# Ti2ZnSi (Pmmm): adjusting share of Ti replaced by Ta to reach a required volume per atom

The task is to find the share of Ti replaced by Ta at which Ti2ZnSi (Pmmm) has a volume per atom of 14.85 Å³, to within 0.05 Å³. Calculations with AM05, run in SIESTA, are used for this. Only the settings 0, 25, 50, 75 and 100 % can be computed.

The search starts at 100 %. The result there is 15.23 Å³. An extreme setting was used first, and the value it produced is above the target. Because no setting lies further out, the search proceeds inward to 75 %, which gives 14.98 Å³. The value moved toward the target without reaching it, so we continue to 50 %. The result is 14.75 Å³. The target of 14.85 Å³ falls between the results of two adjacent settings, 50 % and 75 %. Both miss the tolerance. The nearer result belongs to 50 % and is 14.75 Å³. On a straight line between the two results, the target is reached at about 61 %.